For SiGeN2O (P2_1), we look for the biaxial strain in the (100) plane that brings the minimum direct gap to 3.51 eV, within 0.02 eV. Each run uses PBEsol in VASP. The runs are limited to -1, 0, +1 and +2 %, and nothing in between.

Our first try is at -1 %, and it comes out at 3.94 eV. Starting at an end of the range, we get a value that is too high. That leaves one direction to search in. 0 % comes next and gives 3.81 eV. A straight line through our last two results says about +2.3 %. We pick +2 %, the setting nearest to it, and get 3.52 eV. That is within the tolerance, so we stop here after three runs.